## Search among crystals that contain caesium for a target maximum zone-centre phonon frequency without LO shift

A crystal with a maximum zone-centre phonon frequency without LO shift of 241.7 cm⁻¹, to within 30.0 cm⁻¹, is to be found among 11 crystals that contain caesium. Each candidate is calculated in turn with r2SCAN in GPAW 26.7.0. Earlier calculations provide the mean nearest-neighbour distance of every candidate. The values are shown below.

```
candidate,structure,mean nearest-neighbour distance (Å)
CsNaHI,P4mm,2.703
Cs2LiLuCl6,Fm-3m,2.807
CsGeBr3,cubic perovskite,3.006
CsKMgS2,P-4m2,2.886
CsBr,rock salt,3.660
Cs2SnBr6,Fm-3m,2.908
CsNa2P,Heusler,3.280
CsCdCl3,cubic perovskite,2.843
Cs2TeI6,Fm-3m,3.235
CsGeCl3,cubic perovskite,2.843
CsSrH3,cubic perovskite,2.633
```

For crystals that contain caesium, earlier results indicate that the maximum zone-centre phonon frequency without LO shift mostly falls as the mean nearest-neighbour distance rises. Candidates were therefore chosen on this basis.

The calculation for the first candidate, CsNaHI, yields 774.3 cm⁻¹. With the result too high, Cs2TeI6 is taken next, as its mean nearest-neighbour distance of 3.235 Å is larger. It gives 157.2 cm⁻¹. A crystal with a smaller mean nearest-neighbour distance is required, as the last value is too low. CsGeBr3, whose mean nearest-neighbour distance is 3.006 Å, yields 84.7 cm⁻¹. The result for CsGeBr3 has moved away from the target, against the rule of thumb, so the mean nearest-neighbour distance is not all that counts. The search is continued. Since the value is too low, a candidate with a smaller mean nearest-neighbour distance is chosen. CsCdCl3 (2.843 Å) gives 233.2 cm⁻¹. The target 241.7 cm⁻¹ is thereby met, so this crystal was taken as the one looked for.